Which of 12 crystals that contain tellurium has an effective hole mass of 0.27 mₑ, within 0.01 mₑ? The effective hole mass is calculated for one candidate at a time, with PBEsol in GPAW 26.7.0. The geometries used here were relaxed with another method, PBE. The minimum direct gap of every candidate is known from earlier calculations. Here they are.

| candidate | structure | minimum direct gap (eV) |
|---|---|---|
| CdPb3Te3S | Pmm2 | 0.91 |
| NbSbTe5 | Pm | 0.55 |
| Be2TeS | P-4m2 | 1.52 |
| MgZn2HgTe4 | P-4m2 | 0.61 |
| Li2CuTeS3I | Cm | 1.12 |
| MgZn2CdTe4 | P3m1 | 0.91 |
| Mg3CdTe3S | Pmm2 | 1.31 |
| MgZn3Te4 | P3m1 | 1.10 |
| Zn3CdTe4 | P3m1 | 0.68 |
| BaZrAg2Te4 | Cmm2 | 1.50 |
| Ge6SnTe6Se | Cm | 0.43 |
| MgZn3Te2S2 | P3m1 | 0.41 |

Among crystals that contain tellurium, earlier results link minimum direct gap and effective hole mass. A larger minimum direct gap mostly means a larger effective hole mass. We pick candidates on that basis.

We begin with Li2CuTeS3I and get 0.77 mₑ. Too high. Next is MgZn3Te2S2, whose minimum direct gap is smaller (0.41 eV). The result is 0.23 mₑ. Linear estimate for the minimum direct gap: about 0.46 eV. Nearest remaining candidate: Ge6SnTe6Se, with 0.43 eV. Result: 0.28 mₑ. This crystal fits. The search stops here.